# A target bulk modulus among crystals of three elements

Among 13 crystals of three elements, one with a bulk modulus within 10.0 GPa of 86.7 GPa is sought. Calculations with PBEsol in Quantum ESPRESSO are run for one candidate at a time. For each candidate, the volume per atom is already known from earlier calculations:

| candidate | structure | volume per atom (Å³) |
|---|---|---|
| RbPbBr3 | cubic perovskite | 40.05 |
| CdAl2O4 | spinel | 10.56 |
| Cu3AgI4 | P-43m | 27.84 |
| CuSbN2 | I-42d | 13.16 |
| Ta3VC4 | Cmmm | 10.46 |
| KNaTe | P4/nmm | 33.95 |
| Hg4Te3Se | P-43m | 33.25 |
| ZnCdO2 | P-4m2 | 13.82 |
| TiNi2Sn | Heusler | 13.76 |
| W2MoN3 | P-6m2 | 10.04 |
| Sr2ZnN2 | I4/mmm | 18.48 |
| Ca4SeO3 | Pm-3m | 17.06 |
| Rb4I3F | Pm-3m | 44.54 |

The choice of candidates follows a pattern seen in earlier results for crystals of three elements: a larger volume per atom mostly comes with a lower bulk modulus. For Cu3AgI4, the first candidate, the result is 44.8 GPa. With the result too low, Sr2ZnN2 follows, having a smaller volume per atom of 18.48 Å³. It gives 72.8 GPa. A linear estimate from the last two results gives a volume per atom of about 13.83 Å³. With 13.82 Å³, ZnCdO2 is the closest of the remaining crystals, and it yields 125.9 GPa. Drawing a straight line through the last two points, the target lies near a volume per atom of 17.26 Å³. The closest candidate left is Ca4SeO3, at 17.06 Å³, with a result of 81.8 GPa. The search ends here, since this crystal meets the target of 86.7 GPa.